The task is to find the biaxial strain in its plane for which the mean nearest-neighbour distance of HfSeS (single layer) equals 2.5890 Å, allowing 0.0010 Å. Runs are done with r2SCAN in VASP. Calculations are limited to the settings 0, +0.8, +1.6 and +2.4 %.

Run 1, at 0 %, gives 2.5825 Å. +0.8 % next, because the value is too low and stretching a crystal usually moves its atoms apart. Result: 2.5890 Å. That meets the target of 2.5890 Å within tolerance. No further runs needed.